### Finding the wanted band gap among crystals that contain aluminium

We search 12 crystals that contain aluminium for a band gap of 4.6 eV, with a tolerance of 0.1 eV. Candidates are calculated one by one using PBE0@PBE in GPAW. The geometries used here come from earlier relaxations with PBE. For guidance we use the mean atomic mass, which is known for all candidates:

| candidate | structure | mean atomic mass (u) |
|---|---|---|
| Al2GaAs3 | P3m1 | 58.08 |
| Al2SbAs | R3m | 62.66 |
| Al4As3P | P-43m | 45.46 |
| GaAlN2 | P-4m2 | 31.18 |
| Al5GaInAs7 | Cm | 60.28 |
| LiAlAs2O7 | C2 | 26.89 |
| La5AlO9 | P3m1 | 57.70 |
| AlGa2N3 | Cc | 34.74 |
| LiHf2AlO6 | Pmm2 | 48.69 |
| Li3AlMo2As2O14 | P-1 | 27.89 |
| NaAlO2 | R-3m | 20.49 |
| AlGaAg2S4 | I-4 | 55.09 |

For crystals that contain aluminium, earlier results link a higher mean atomic mass to a smaller band gap in most cases. The choice of candidates follows this rule.

The search begins with La5AlO9, which gives 4.4 eV.

The value is too low. AlGaAg2S4, with a lower mean atomic mass of 55.09 u, comes next and gives 3.3 eV.

AlGaAg2S4 does not follow the rule of thumb: its result lies further from the target. Other factors besides the mean atomic mass matter, so we continue. We need a higher value and therefore a lower mean atomic mass. The next candidate, Al4As3P (45.46 u), yields 2.6 eV.

Al4As3P went the wrong way relative to the target. The mean atomic mass does not tell the whole story, so the search continues. We need a higher value and therefore a lower mean atomic mass. The next candidate, LiAlAs2O7 (26.89 u), yields 5.8 eV.

Drawing a straight line through the last two results gives a mean atomic mass of about 33.85 u for the target. Next, then, is AlGa2N3 (34.74 u), with 4.2 eV.

The last two results, joined by a straight line, point to a mean atomic mass near 32.78 u. Running GaAlN2, whose mean atomic mass of 31.18 u is the nearest among those left, gives 4.6 eV.

The search ends with this crystal, which meets the target after six runs.